The aim here is to find the pressure at which the minimum direct gap of In2Si2O7 (C2/m) reaches 5.2 eV, to within 0.1 eV. This was done with calculations using HSE06@PBE in GPAW 26.7.0. All structures had first been relaxed with PBEsol, and these relaxed structures were then used for the calculations. The calculations were limited to the settings 0, 3, 6 and 12 GPa. Any answer therefore refers to one of these values rather than to a point in between.

I started at 6 GPa, which gives 5.0 eV.

This is too low, and one run does not show which way to go, so a second run was made at 12 GPa. It gives 5.2 eV. The result is within the tolerance of the target, so the search finished after two runs.